Selecting one of the sheets that contain selenium by its electron affinity

Which of 12 sheets that contain selenium has an electron affinity of 4.7 eV, within 0.1 eV? The electron affinity is calculated for one candidate at a time, with r2SCAN in VASP. All structures were first relaxed with r2SCAN+D3(BJ). The values were then calculated on these structures.

For each candidate, the band gap was calculated earlier. These values appear below.

```
candidate                    form  band gap (eV)
Bi2TeSe2     parallel, Se over Se            1.3
WMoSe2S2                 5 layers            1.0
HfTiSe2S2            single layer            0.2
PtSeS                    2 layers            0.9
GeSn2Se6             single layer            0.7
AlSe                     4 layers            1.6
GeAsSe                   3 layers            2.0
Bi2Te2Se             single layer            1.2
GaIn5Te3Se3          single layer            1.9
WMoTeSe3                 2 layers            1.1
Hf3SeS5              single layer            1.5
SnSeS                    2 layers            1.2
```

Among sheets that contain selenium, a larger band gap mostly goes with a smaller electron affinity, according to earlier results. The search made use of this. WMoTeSe3 is calculated first. Its electron affinity comes out as 3.7 eV. The value is too low. The search moves to a smaller band gap. HfTiSe2S2, with 0.2 eV, gives 5.6 eV. The last two results define a straight line. It reaches the target near a band gap of 0.6 eV. GeSn2Se6, with 0.7 eV, is closest. It yields 5.5 eV. This exceeds the target. WMoSe2S2 is chosen next, since its band gap of 1.0 eV is larger. The result is 4.2 eV. By a linear estimate, the target lies at a band gap of about 0.9 eV. The nearest candidate left is PtSeS (0.9 eV). It gives 4.7 eV. This crystal is therefore the one sought.